Finding a crystal with a specified density among crystals of space group Pmmn

This search looks for a density of 6.16 g/cm³, within 0.10 g/cm³, among 13 crystals of space group Pmmn. Each candidate is calculated in turn with r2SCAN in VASP. Each candidate is listed with its known mean atomic mass.

| candidate | mean atomic mass (u) |
|---|---|
| CaMgO2 | 24.10 |
| ZrTiSi4 | 41.91 |
| TiTaSiGe | 82.38 |
| Cd2SeS | 83.96 |
| Ta2O5 | 63.13 |
| Al4CuIr | 60.62 |
| TiVSiGe | 49.88 |
| HfTiO4 | 48.39 |
| YScN2 | 40.47 |
| ZrHfS4 | 66.33 |
| MgCu2O3 | 33.23 |
| Nb2O5 | 37.97 |
| ZrSnO4 | 45.66 |

Previous results on crystals of space group Pmmn indicate that the density is mostly higher where the mean atomic mass is higher. The search relies on this trend. We start with YScN2, which gives 5.14 g/cm³. This falls short of the target. The next candidate has a higher mean atomic mass. We choose TiVSiGe, with 49.88 u, which yields 5.77 g/cm³. A linear estimate from the last two results suggests a mean atomic mass near 55.71 u. The closest remaining candidate is Al4CuIr, with 60.62 u. Its result is 6.16 g/cm³. The target, 6.16 g/cm³, is thus met by this crystal. In total the search took three runs.